**Which biaxial strain in the (10-10) plane gives SiC (P3m1) the wanted volume per atom**

I looked for the biaxial strain in the (10-10) plane at which the volume per atom of SiC (P3m1) comes to 10.56 Å³, within 0.01 Å³, using CHGNet 0.3.0 in the chgnet package. Settings other than 0, +0.5, +1 and +1.5 % cannot be run.

Starting at 0 % gives 10.49 Å³. The value so far is too low. Since stretching a crystal usually gives it more volume, the next run was +1 %, which gave 10.58 Å³. With the target between the results at 0 % and +1 %, the next setting is +0.5 %, giving 10.53 Å³. There is no setting that meets 10.56 Å³ within the tolerance. The results for the neighbouring settings +0.5 % and +1 % lie on either side of it, and neither is close enough. +1 % is the closer one, at 10.58 Å³. Joining the two results with a straight line gives about +0.80 % for the target.

Below is each run mentioned so far, in the sequence in which it was carried out.

```
strain (%)  volume per atom (Å³)
0                          10.49
1                          10.58
0.5                        10.53
```